# Biaxial strain in the (0001) plane and the minimum direct gap of YAlO3 (P3m1)

We seek the biaxial strain in the (0001) plane at which YAlO3 (P3m1) has a minimum direct gap of 4.687 eV, within 0.020 eV. The answer comes from G0W0@PBE calculations in ABINIT 10.8.3. These calculations start from structures relaxed beforehand with PBEsol. The available settings are -1, 0, +1 and +2 %. No others can be used.

We start at +2 %. The result is 4.400 eV. The search started from an extreme setting. That run gave a value that was too low. All remaining settings therefore lie on one side. The next choice was +1 %, which gave 4.540 eV. By a linear estimate from the last two runs, the target lies near −0.1 %. The closest setting is 0 %. Its result is 4.676 eV. This meets the target of 4.687 eV within the tolerance. The search ends after three runs.